Among 9 crystals with the Heusler structure that contain germanium, a crystal is sought whose density is 8.6 g/cm³ ± 0.2 g/cm³. Candidates are calculated one by one with MACE-MPA-0 in MACE 0.3.16.

Values of mean atomic mass, already known for all candidates, are as follows.

| candidate | mean atomic mass (u) |
|---|---|
| BeCo2Ge | 49.9 |
| ZnNi2Ge | 63.8 |
| ZnCo2Ge | 64.0 |
| Ni2HgGe | 97.7 |
| InNi2Ge | 76.2 |
| LiCo2Ge | 49.4 |
| TiCo2Ge | 59.6 |
| Ni2AuGe | 96.7 |
| LiMg2Ge | 32.0 |

The choice is guided by earlier results for crystals with the Heusler structure that contain germanium, in which a higher mean atomic mass was mostly accompanied by a higher density. Run 1: Ni2HgGe, 11.2 g/cm³. Too high. Next: ZnCo2Ge, with a lower mean atomic mass (64.0 u). Result: 8.9 g/cm³. From a straight line through the two latest results, the mean atomic mass sought is about 59.6 u, so TiCo2Ge, whose mean atomic mass of 59.6 u is nearest among those remaining, is calculated next. It gives 8.1 g/cm³. A linear estimate gives about 62.4 u for the mean atomic mass required. Among the candidates not yet calculated, ZnNi2Ge is closest at 63.8 u. Its result is 8.6 g/cm³. This crystal is the one sought, and the search ends after four runs.